The objective was a strain normal to the plane of 0.43 % (tolerance 0.09 %) for Na2LiCuSe2 (P-6m2), adjusted through the biaxial strain in the (0001) plane. Runs were done in the unnamed plane-wave code with r2SCAN. The calculations could be set up at -1, -0.5, +0.5 and +1 % and at no other settings.

At -1 %, the initial run yielded 0.90 %. Because a crystal that is stretched in a plane usually gets thinner across it, and because the value so far was too high, the search continued with -0.5 %. This run gave 0.46 %. This was within the tolerance, and the search ended after two runs.